Calculations with PBE in ABINIT are run on one candidate at a time to find which of 11 crystals of space group R3 that contain oxygen has a band gap of 0.542 eV, within 0.100 eV. The known mean atomic masses of the candidates are given in the table that follows.

| candidate | mean atomic mass (u) |
|---|---|
| Li2BiAsO6 | 39 |
| NaLiTaNbO6 | 40 |
| MgZnGe2O6 | 33 |
| Al3GaO6 | 25 |
| MgZnSn2O6 | 42 |
| Mg2ZrGeO6 | 31 |
| Mg2TiSiO6 | 22 |
| Li2ZrMoO6 | 30 |
| LiV2HO6 | 21 |
| Cd2GeSnO6 | 51 |
| Li2MoSnO6 | 32 |

Since earlier results for crystals of space group R3 that contain oxygen show that those with a higher mean atomic mass mostly have a smaller band gap, the mean atomic mass served as a guide in choosing the next candidate. The first candidate is Li2ZrMoO6, which gives 2.657 eV. That result is too high, so the next candidate is a crystal with a higher mean atomic mass: Cd2GeSnO6, whose mean atomic mass is 51 u. It gives 0.591 eV. This crystal is the one that was looked for, and the search stopped here.